### How the biaxial strain in the (11-20) plane must be set to reach the wanted volume per atom in WO3 (P6/mmm)

Find the biaxial strain in the (11-20) plane that brings the volume per atom of WO3 (P6/mmm) to 14.844 Å³ within 0.040 Å³. Calculations use PBEsol in VASP. The available settings are -1, 0, +1 and +2 %. Runs cannot be performed anywhere else.

A first calculation at 0 % yields 15.081 Å³.

The current result is too high. Given that stretching a crystal usually gives it more volume, −1 % is the sensible next choice, and it yields 14.829 Å³.

The result agrees with the target of 14.844 Å³ within the tolerance, so no further runs are needed.